Volume per atom of Ag (fcc) as a function of biaxial strain in the (001) plane

Calculations with r2SCAN in the unnamed plane-wave code are used to find a suitable biaxial strain in the (001) plane for Ag (fcc). The target is a volume per atom of 17.137 Å³. The tolerance is 0.010 Å³. The available settings are limited to -1.5, -0.75, 0, +0.75 and +1.5 %.

At 0 %, the first run gives 17.286 Å³. The value so far is too high. Since stretching a crystal usually gives it more volume, the next setting is taken from the side this points to. That setting is -0.75 %. It gives 17.225 Å³. The last two results define a straight line. This line meets the target at about -1.83 %. The next run uses the nearest setting, -1.5 %, and gives 17.130 Å³. The target of 17.137 Å³ is reached within the tolerance. The search stops after three runs.